### Finding the right biaxial strain in the (100) plane for a target volume per atom of TaMo (Cmmm)

We want to find the biaxial strain in the (100) plane at which TaMo (Cmmm) has a volume per atom of 16.748 Å³, to within 0.020 Å³. The calculations use EAM in LAMMPS. Keep in mind that the runs are limited to 0, +0.75, +1.5 and +2.25 %.

We start at 0 % and get 16.637 Å³. The current value is too low. From physics, stretching a crystal usually gives it more volume, so the search moves on to +1.5 %. The result is 16.869 Å³. A straight line through the last two runs reaches the target at about +0.72 %. The nearest available setting is +0.75 %, and it gives 16.751 Å³. That meets the target, so we stop after three runs.